Finding the pressure that gives InCu3Ag2Sn2 (Pm) the wanted lattice parameter a

Here's the question: at which pressure does the lattice parameter a of InCu3Ag2Sn2 (Pm) reach 5.3316 Å, to within 0.0030 Å? We answer it with r2SCAN calculations in VASP. Our options for the calculation are 0, 1.5, 3 and 4.5 GPa. Any answer has to be one of these.

At 0 GPa, the first calculation comes out at 5.3563 Å.

Here is the reasoning. The value is too high, and pressure usually shortens the lattice parameters. Following that, we pick 3 GPa and get 5.3144 Å.

A straight line through the last two runs hits the target at about 1.8 GPa. The nearest available setting is 1.5 GPa, and there we get 5.3332 Å.

That is within the tolerance, so we stop.